At which strain along [0001] under uniaxial stress does In2AsP (P3m1) have a band gap of 0.815 eV, within 0.005 eV? The calculations below, done with HSE06@PBE in GPAW, answer this. Before these calculations, the structures were relaxed with PBEsol, a different method. The available settings for runs are -1.5, -1, -0.5 and 0 %, and no others.

The first run, at -1 %, gives 0.852 eV. The value lies above the target. To learn which way to go, a second run was made at 0 %, giving 0.776 eV.

A linear estimate through the last two runs gives about -0.51 %. -0.5 % is the nearest setting there, with 0.815 eV. That is within the tolerance of the target, so the search ends here.